**Searching crystals that contain vanadium for a chosen maximum zone-centre phonon frequency without LO shift**

Goal: among 10 crystals that contain vanadium, find one whose maximum zone-centre phonon frequency without LO shift is 714 cm⁻¹ within 20 cm⁻¹. Method: PET-OMAD-S calculations in UPET, one candidate after another. The following table shows each candidate with its known mean atomic mass.

```
candidate   structure  mean atomic mass (u)
V2TlS2         I4/mmm                    74
VMo4             Fmmm                    87
VMoC2           P-3m1                    43
VSiGe            I4mm                    51
ZrVCN             R3m                    42
Ti2VPd3Ge3       Amm2                    76
ZrTi2VSi4        Pmm2                    44
VGe2Sb            R3m                    79
Ti4VC5           R-3m                    30
TaV2WCN3         P3m1                    65
```

Earlier results for crystals that contain vanadium show that those with a higher mean atomic mass mostly have a lower maximum zone-centre phonon frequency without LO shift. This rule guides the choice of the next candidate.

1. The first candidate is VSiGe. Its maximum zone-centre phonon frequency without LO shift comes out as 339 cm⁻¹.
2. The result is below the target. The next choice is a crystal with a lower mean atomic mass: Ti4VC5, at 30 u. It gives 706 cm⁻¹.

The result lies within the tolerance around the target, which makes this crystal the answer to the search.